# Dependence of the volume per atom of LaRu4P12 (Im-3) on strain along [001] under uniaxial stress

For LaRu4P12 (Im-3), the strain along [001] under uniaxial stress yielding a volume per atom of 15.583 Å³ to within 0.008 Å³ is sought. r2SCAN calculations with the unnamed plane-wave code are used for this purpose. The accessible settings were limited to -1, -0.5, 0, +0.5 and +1 %, and no intermediate values were considered.

An initial run at 0 % yields 15.541 Å³. Because stretching a crystal usually gives it more volume and the current value was too low, +1 % was chosen for the next run, giving 15.621 Å³.

A straight line through the last two runs reaches the target at about +0.52 %. The nearest available setting, +0.5 %, gives 15.581 Å³. The target of 15.583 Å³ is thus met within the tolerance, and no further runs were required.